Effect of pressure on the lattice parameter a of AlBPN (P-6m2)

At which pressure does the lattice parameter a of AlBPN (P-6m2) reach 3.1507 Å, within 0.0007 Å? Calculations with PBEsol+D3(BJ) in GPAW 26.7.0 answer this question. Only the following settings are available for the runs: 0, 1, 2 and 4 GPa.

A first run at 0 GPa results in 3.1579 Å. It is known that pressure usually shortens the lattice parameters. As the current value is too high, the next setting is 1 GPa, and it gives 3.1540 Å. The last two runs, joined by a straight line, point to about 1.8 GPa. Taking the nearest setting, 2 GPa, gives 3.1504 Å. After three runs, the setting 2 GPa gives 3.1504 Å, which meets the target.